# Density across crystals that contain selenium: finding a crystal with a set value

Problem: which of 11 crystals that contain selenium has a density of 3.00 g/cm³, within 0.10 g/cm³? The density is calculated for one candidate at a time with PBEsol in SIESTA 5.4.2.

The table gives the known mean atomic mass of the candidates.

```
candidate	mean atomic mass (u)
Sn6Te5Se (P2/m)	119
Mn2CdSe2S (Imm2)	69
HfSe (NiAs type)	129
PdSe2 (Pa-3)	88
NaSc2AgTe2Se2 (P4/mmm)	79
Cd3Te2Se (P-6m2)	112
GaAgSe2 (I-42d)	84
CdSn3Te3Se (Pmmm)	116
SnSe (NiAs type)	99
Mg4Se3S (Pm-3m)	46
Na2SeO (P31m)	35
```

Here we rely on earlier results for crystals that contain selenium, in which a higher mean atomic mass mostly goes together with a higher density.

A first calculation on Mn2CdSe2S returns 4.60 g/cm³. To bring the result down, the search picks a crystal with a lower mean atomic mass: Mg4Se3S (46 u). It gives 3.81 g/cm³. Too high, then. Next is Na2SeO, whose mean atomic mass of 35 u is lower, and it yields 3.05 g/cm³. That result matches the target of 3.00 g/cm³, and the search stops after three runs.